The question was which of these 11 crystals that contain strontium has a density of states near the Fermi level of 0.26 states/eV per atom, give or take 0.01 states/eV per atom. I ran the candidates one by one with HSE06 in the unnamed plane-wave code.

From earlier calculations, the candidates have the following volumes per atom.

\begin{tabular}{lrr}
\hline
candidate & structure & volume per atom (Å³) \\
\hline
KSrTi2O6 & P4/mmm & 11.904 \\
SrCuGe3 & I4mm & 20.173 \\
SrGa2Au3 & P6/mmm & 20.795 \\
KSrNb2O6 & P4/mmm & 12.807 \\
SrAuGe3 & I4mm & 21.681 \\
SrPdAs & P6\_3/mmc & 23.737 \\
SrAgGe3 & I4mm & 22.056 \\
SrZnCuGe2 & I-4m2 & 19.506 \\
SrPd2Ge2 & I4/mmm & 19.973 \\
SrNiGe3 & I4mm & 18.905 \\
Sr2LiPt & R3m & 33.123 \\
\hline
\end{tabular}

The choice follows a trend seen for crystals that contain strontium: where the volume per atom is larger, the density of states near the Fermi level is mostly higher too.

SrPdAs came first, with a result of 0.47 states/eV per atom.

That is too high, so I picked a crystal with a smaller volume per atom: KSrNb2O6, at 12.807 Å³. It gave 0.16 states/eV per atom.

That is too low, so I picked a crystal with a larger volume per atom: SrNiGe3, at 18.905 Å³. It gave 0.27 states/eV per atom.

That matches 0.26 states/eV per atom within the tolerance. This is the one. It took three runs.